For Sr2HfMnO6 (P4/mmm), the strain along [001] under uniaxial stress giving a volume per atom of 12.98 Å³ within 0.01 Å³ is located with PET-OMat-S calculations in UPET. The accessible settings are limited to -3, -2, -1 and 0 %.

The calculation at 0 % comes first and gives 13.06 Å³.

Because stretching a crystal usually gives it more volume, a value that is too high calls for -1 %. This gives 12.98 Å³. This lies within tolerance, so the search stops after two runs.